Target maximum zone-centre phonon frequency without LO shift within crystals of space group Cm

The question is which of 9 crystals of space group Cm has a maximum zone-centre phonon frequency without LO shift of 838.98 cm⁻¹, within 30.00 cm⁻¹. The maximum zone-centre phonon frequency without LO shift is calculated for one candidate at a time with SevenNet-0+D3(BJ) in SevenNet 0.13.0.

The table below lists one value per candidate. That value is the bulk modulus, taken from earlier calculations.

| candidate | bulk modulus (GPa) |
|---|---|
| Y2SiGeO7 | 129.34 |
| Sc2Sb2Te3Se3 | 38.89 |
| GaIn3Se4 | 32.16 |
| Zn5HgSe2S4 | 67.02 |
| Bi3SbTe4Se2 | 43.90 |
| Sc2SiGeO7 | 139.99 |
| ZrHf2Se4S2 | 36.79 |
| La2SiGeO7 | 104.54 |
| BiSb3Te5Se | 42.70 |

For crystals of space group Cm, the bulk modulus and the maximum zone-centre phonon frequency without LO shift tend to rise together. A higher bulk modulus usually means a higher maximum zone-centre phonon frequency without LO shift. The search uses this pattern.

First, La2SiGeO7 is calculated. It gives 939.34 cm⁻¹. This is above the target. The next candidate should have a lower bulk modulus. The choice is Bi3SbTe4Se2 (43.90 GPa), which gives 161.90 cm⁻¹. This is below the target. The next candidate should have a higher bulk modulus. The choice is Zn5HgSe2S4 (67.02 GPa), which gives 286.87 cm⁻¹. No match was found. For the wanted crystal, the bulk modulus should lie between 67.02 GPa and 104.54 GPa. This follows from the results so far and from the rule that guided the search. No candidate left untried falls between these values. The result nearest to this range was that of La2SiGeO7, at 939.34 cm⁻¹.